**Matching a target longitudinal speed of sound within a set of crystals of space group P3m1**

We search 11 crystals of space group P3m1 for a crystal with a longitudinal speed of sound of 3.4 km/s, accepting deviations up to 0.1 km/s. Each candidate is calculated separately with Stillinger-Weber in LAMMPS. The table below gives the known mean atomic mass of all candidates.

| candidate | mean atomic mass (u) |
|---|---|
| Zn2Hg2SeS3 | 88 |
| Zn5HgTe3Se3 | 96 |
| ZnCd7Te8 | 117 |
| Cd2SeS | 84 |
| Hg6TeSe3S2 | 136 |
| Zn2HgTeSe2 | 103 |
| Zn4TeS3 | 61 |
| Hg4Se3S | 134 |
| ZnHg3Se2S2 | 111 |
| ZnCdHgS3 | 79 |
| Cd3Hg3SeS5 | 98 |

The choice of candidate follows a trend seen in earlier results for crystals of space group P3m1: where the mean atomic mass is higher, the longitudinal speed of sound is mostly lower.

The calculation for Zn5HgTe3Se3, the first candidate, yields 4.1 km/s. To bring the value down toward the target, a crystal with a higher mean atomic mass is chosen next: ZnCd7Te8, at 117 u, which gives 3.5 km/s. That agrees with the target of 3.4 km/s closely enough, so this is the crystal in question, and the search stops.